To pin down the share of Hg replaced by Zn at which MgCdHg2Te4 (Pmm2) had a lattice parameter a of 4.689 Å, within 0.010 Å, a series of PBE runs was made in VASP 6.6.1. Only a fixed set of settings was available for the simulations: 0, 25, 50, 75 and 100 %.

A first calculation at 50 % yielded 4.593 Å. That was too low, and a single run could not show which way to go, so a second run followed at 0 %. It gave 4.685 Å. With that, the target of 4.689 Å was met, and the search stopped.